Finding the thickness of a film with (10-10) faces that gives Ta2C (CdI2 type) a wanted surface energy

The aim is to find the thickness of a film with (10-10) faces at which Ta2C (CdI2 type) has a surface energy of 3.84 J/m², to within 0.01 J/m². Runs are made with PBEsol in GPAW. The available settings are 5.4, 8, 10.7 and 13.4 Å. Runs at other values are not possible.

The first run, at 8 Å, gives 3.93 J/m². That is higher than wanted, but from one run the direction is unclear. A run at 10.7 Å gives 3.94 J/m². That moved away from the target. Going the other way, to 5.4 Å, gives 3.84 J/m². The result falls within the tolerance. No further runs are needed.